# Screening crystals that contain zinc for a target formation energy

Using UPET with PET-OMat-S, we calculate the formation energy of 10 crystals that contain zinc, one at a time, until one reaches -0.211 eV/atom within 0.040 eV/atom. Earlier calculations provide the following volumes per atom for the candidates.

```
candidate    structure  volume per atom (Å³)
ZnRhP2             R3m                 19.09
Mg2Zn2CdTe5         Pm                 32.88
La2Zn6Ge3        P-62m                 19.72
Hf4ZnSn           C2/m                 20.95
MnZnBe4          F-43m                  9.57
Ca2ZnTe3        P6_322                 30.54
MgZnSe2          I-42d                 25.27
Zn5AlAgSn          R3m                 18.24
ZnSnAsP           Pmm2                 24.71
LaZn2InAs       P4/nmm                 22.44
```

Among crystals that contain zinc, a larger volume per atom has mostly gone with a lower formation energy in earlier results. We use this to pick candidates.

We start with Zn5AlAgSn, which gives 0.079 eV/atom. To bring the value down, the search moves to a larger volume per atom and takes LaZn2InAs (22.44 Å³), which gives -0.446 eV/atom. Fitting a straight line to the last two results gives a volume per atom near 20.56 Å³. Running Hf4ZnSn, at 20.95 Å³, yields -0.218 eV/atom. With this result the crystal meets the target of -0.211 eV/atom, and we stop after three runs.